This search looked for the biaxial strain in the (100) plane that brought the density of Hf2VWO8 (Cmmm) to 8.24 g/cm³, within 0.02 g/cm³, using PBEsol calculations in the unnamed code. No runs were possible at settings other than -1, 0, +1 and +2 %.

A first run was made at 0 %, giving 8.51 g/cm³. At this point the result was too high. It is known that stretching a crystal usually lowers its density, so the search moved to +1 %. This gave 8.38 g/cm³.

A straight line through the last two runs reached the target at about +2.1 %. The nearest available setting was +2 %, which gave 8.25 g/cm³. That value was close enough to 8.24 g/cm³, and the search stopped there, having taken three runs.